I looked for a crystal among 14 films that contain zinc whose ionisation energy is 5.89 eV, allowing 0.07 eV either way, using PBEsol in VASP on one candidate at a time. Below is the band gap of each candidate, taken from earlier calculations.

```
candidate         crystal structure                    film  band gap (eV)
MnZnCl2F2(100)                 Cmmm                   6.8 Å           1.20
ZnTe(10-10)                       –  7 Å, Te at the surface           1.77
MgZnTe2(11-20)                  R3m                   4.4 Å           2.62
ScZnGaO4(11-20)                 R3m                   4.9 Å           2.51
ZnF2(110)                    rutile                  10.0 Å           2.96
ZnP2(001)                  P4_32_12                   4.6 Å           1.50
NaScZn4N4(100)                 P2/m                   5.8 Å           0.84
Mg2ZnCdO4(11-20)               P3m1                   8.3 Å           1.59
ScZnAlO4(11-20)                 R3m                   4.9 Å           2.44
Zn4TeS3(11-20)                 P3m1                   9.8 Å           1.68
HgZnTe2(11-20)                 P3m1                   6.7 Å           1.55
MgZn2Te2Se(100)                Imm2                   6.4 Å           1.70
MgZnO2(010)                    C2/m                   4.5 Å           0.16
MnZnTe2(11-20)                  R3m                   4.3 Å           0.51
```

I rely on a trend seen in earlier results for films that contain zinc: those with a larger band gap mostly have a higher ionisation energy. For MgZn2Te2Se(100), the first candidate, I get 5.35 eV. That is too low, so I take a crystal with a larger band gap: ScZnAlO4(11-20), with 2.44 eV. It gives 5.87 eV. That matches the target of 5.89 eV, so the search ends here after two runs.